**Finding the pressure that gives LaYCuS4 (I4mm) a chosen density**

The task is to find the pressure at which LaYCuS4 (I4mm) has a density of 5.074 g/cm³, within 0.050 g/cm³, using PBEsol in GPAW 26.7.0. Calculations are available only at 0, 5, 10, 15 and 20 GPa.

The first run, at 20 GPa, gives 5.939 g/cm³. The value so far is too high. Since pressure raises the density, the next setting is 10 GPa, which gives 5.526 g/cm³. A straight line through the last two runs reaches the target at about −0.9 GPa. The nearest available setting, 0 GPa, gives 5.039 g/cm³. This meets the target: at 0 GPa the value is 5.039 g/cm³, found after three runs.